Matching a wanted formation energy within a set of crystals of space group P4_2/mmc

This search looks among 9 crystals of space group P4_2/mmc for one with a formation energy of −0.50 eV/atom, within 0.01 eV/atom. Candidates are calculated one by one with r2SCAN in VASP.

The table below shows the mean nearest-neighbour distance for each candidate. The values come from earlier calculations.

```
candidate	mean nearest-neighbour distance (Å)
SnS	2.684
PtSe	2.440
PtTe	2.606
MnPtBi	2.792
InAuPd2	2.785
ZrH	2.045
AgSbTe2	2.972
PtS	2.322
PtO	2.050
```

Earlier results for crystals of space group P4_2/mmc show a trend. Those with a larger mean nearest-neighbour distance mostly have a higher formation energy. We use this to guide the choice.

For SnS, the first candidate, the calculated formation energy is −0.13 eV/atom. Too high. A crystal with a smaller mean nearest-neighbour distance is next. ZrH has 2.045 Å and gives −0.50 eV/atom. With −0.50 eV/atom, ZrH meets the target. In total, two runs were made.